### The strain along [11-20] under uniaxial stress at which BN (wurtzite) reaches a target density

The question here is which strain along [11-20] under uniaxial stress sets the density of BN (wurtzite) to 3.560 g/cm³, within 0.004 g/cm³, and we answer it with PBEsol calculations in VASP 6.6.1. Only the settings -3, -2, -1 and 0 % are open to calculation.

At 0 %, the first run yields 3.501 g/cm³. The value so far is too low. Since stretching a crystal usually lowers its density, the next run moves to −1 %, which gives 3.529 g/cm³.

A linear estimate from the last two runs places the target near −2.1 %. We run at −2 %, the closest setting available, and obtain 3.558 g/cm³. This is close enough to the target of 3.560 g/cm³, which ends the search after three runs.